Finding a crystal with a given electron affinity among films that contain oxygen

The question is this. Which of 11 films that contain oxygen has an electron affinity of 2.9 eV, within 0.1 eV? The electron affinity is calculated for one candidate at a time, with r2SCAN in VASP 6.6.1. The band gap of each candidate is known from earlier calculations. The values are listed below.

```
candidate,crystal structure,film,band gap (eV)
ZnO(110),zinc blende,11.3 Å,1.47
ScGaCu2O4(11-20),P-3m1,4.6 Å,1.06
Lu4S5O(100),C2,19.6 Å,2.90
ScOF(010),P2_1/c,5.1 Å,3.09
AlInO3(11-20),R3c,5.2 Å,2.13
CuRhO2(11-20),R-3m,9.2 Å,0.21
TiGeO4(010),Cmmm,6.4 Å,2.21
HfSiO4(010),Cmmm,16.4 Å,2.01
K2Zn6O7(100),P4_2/mnm,10.8 Å,1.57
ZrGeO4(101),I4_1/a,8.8 Å,3.90
BiPO4(001),Cmcm,7.2 Å,4.58
```

We draw on earlier results for films that contain oxygen. In these, a larger band gap usually comes with a smaller electron affinity. The search is guided accordingly.

The search starts with AlInO3(11-20), which gives 4.5 eV.

The value is too high. A larger band gap is called for, so ZrGeO4(101) comes next (3.90 eV). The result is 2.5 eV.

A straight line through the last two results puts the target at a band gap of about 3.55 eV. Of the remaining candidates, ScOF(010) comes nearest, at 3.09 eV. It gives 0.9 eV.

This result for ScOF(010) runs against the rule of thumb. Other factors besides the band gap play a part. The search proceeds. Since the result is below the target, we turn to a crystal with a smaller band gap, namely TiGeO4(010) (2.21 eV). It gives 6.0 eV.

A linear estimate from the last two results points to a band gap near 2.74 eV. The closest candidate left is Lu4S5O(100), with 2.90 eV. Its value is 2.9 eV.

This is the crystal we were looking for.